Calculations with mBJ, run in VASP, are used here to find the share of As replaced by P that brings the band gap of AlBAsN (P-6m2) to 0.56 eV within 0.02 eV. Structural relaxation was done beforehand, with PBE+D3(BJ). Here the choice is restricted: a run can be set up at 0, 25, 50, 75 and 100 %, but nowhere else.

The search opens at 75 %, with a result of 0.45 eV. With the value too low and no direction yet known, the next calculation goes to 100 %. It returns 0.55 eV. That meets the target within the tolerance, so no further runs are needed.